Among 12 crystals of two elements, we look for a Young's modulus of 37 GPa, to within 8 GPa, running PET-OMAD-S in UPET 0.3.1 for one candidate after another.

Listed below is the mean nearest-neighbour distance for each candidate, taken from earlier calculations.

```
candidate,mean nearest-neighbour distance (Å)
Si7Sn3 (R3m),2.42
Li3Pb (Fm-3m),2.86
Al2Cu (I4/mmm),2.60
TiIr3 (I4/mmm),2.70
CsBr (CsCl type),3.67
AlCo (P2_13),2.36
CaTl (CsCl type),3.31
SiSb2 (Pa-3),2.75
GaRh (CsCl type),2.59
Cu2Ir (P-3m1),2.54
Ag5Pt3 (R-3m),2.80
SiPb9 (R3m),2.90
```

Among crystals of two elements, earlier results show that a larger mean nearest-neighbour distance mostly goes with a lower Young's modulus, and the choice follows this.

For Si7Sn3, the first candidate, the Young's modulus is 81 GPa.

That is too high, so a crystal with a larger mean nearest-neighbour distance is next: Cu2Ir, whose mean nearest-neighbour distance is 2.54 Å. It gives 232 GPa.

The result for Cu2Ir moved away from the target, against the rule of thumb, so mean nearest-neighbour distance is not all that counts. The search goes on. Since the result exceeds the target, CaTl follows, with a larger mean nearest-neighbour distance of 3.31 Å, and yields 41 GPa.

The search ends here, after three runs: this crystal meets the target, 37 GPa.